Target: a volume per atom of 11.920 Å³ ± 0.020 Å³ for NaLiTa2O6 (R32). The setting varied is strain along [1-100] under uniaxial stress, and each run is a PBE calculation in the unnamed plane-wave code. The available settings are limited to 0, +1.5, +3 and +4.5 %.

The first run, at 0 %, gives 11.575 Å³.
The current value is too low, and stretching a crystal usually gives it more volume. The search therefore continued with +1.5 %, which produced 11.677 Å³.
The last two runs, joined by a straight line, point to about +5.1 %. Taking the nearest available setting, +4.5 %, gives 11.930 Å³.
The value is accepted, being within the tolerance, and the search ends.